**Tuning the lattice parameter c of PH20C20S12O4F6 (P-1) by pressure**

At what pressure does the lattice parameter c of PH20C20S12O4F6 (P-1) reach 15.773 Å, within 0.030 Å? To be settled by rVV10 calculations in Quantum ESPRESSO 7.5. We are restricted to 0, 1.5, 3 and 6 GPa. Any other setting cannot be run.

The first calculation, at 0 GPa, comes out at 15.926 Å. As the value is too high and pressure usually shortens the lattice parameters, the search moves to 3 GPa. This gives 15.846 Å. The last two runs, joined by a straight line, meet the target at roughly 5.7 GPa. Using 6 GPa, the nearest available, gives 15.698 Å. Search ended without a match. The target (15.773 Å) falls between the results for 3 GPa and 6 GPa, which are adjacent settings, yet both are outside tolerance. 3 GPa comes nearest with 15.846 Å. Linear interpolation puts the target at roughly 4.5 GPa.